The task is to find, among 11 crystals that contain tin, a crystal whose Young's modulus is 53.4 GPa within 6.0 GPa. Each candidate is calculated in turn with SevenNet-0, using SevenNet. The formation energy of every candidate is already known from earlier calculations. The table lists these values.

| candidate | structure | formation energy (eV/atom) |
|---|---|---|
| Mn2FeSnC | P4/mmm | -0.0550 |
| VCr2Sn | Heusler | 0.1013 |
| TiSnPb2O6 | Fm-3m | -1.8676 |
| HfNiSn | half-Heusler | 0.2223 |
| EuSnAsN | P3m1 | -0.0696 |
| Ti5SnP6 | C2/m | -0.9617 |
| Ge5SnPb4 | I-4m2 | 0.2317 |
| GaAuSn2O6 | R3 | -1.2301 |
| Si4Ge3Sn3 | Imm2 | 0.0821 |
| CdSn2Pb3Te6 | Cmmm | -0.3736 |
| CaTa4Sn3O14 | R-3m | -2.4626 |

Earlier results for crystals that contain tin show that those with a higher formation energy mostly have a lower Young's modulus. This guides the choice of the next candidate.

For the first candidate, Ti5SnP6, the result is 121.8 GPa. This is too high, so the next candidate has a higher formation energy: Si4Ge3Sn3, at 0.0821 eV/atom. It gives 50.3 GPa. This crystal is the one sought, and the search ends.